We look for the share of Ga replaced by Al that gives GaSb (zinc blende) a transverse speed of sound of 2.530 km/s, to within 0.020 km/s. Each run is a PBEsol calculation in VASP 6.6.1. The choice of settings is fixed. Calculations can be done at 0, 25, 50, 75 and 100 %, and at no other values.

First try: 0 %. This gives 2.292 km/s.

The first run used the setting at one end of the range. Its result was too low. Only settings on one side remain, so 25 % comes next. It gives 2.420 km/s.

The linear estimate from the last two runs is 46 %. Nearest to that is 50 %, which gives 2.479 km/s.

Next comes a linear estimate. The last two runs point to about 72 %. At 75 %, the closest setting, the result is 2.542 km/s.

Close enough. The target of 2.530 km/s is reached, and the search ends after four runs.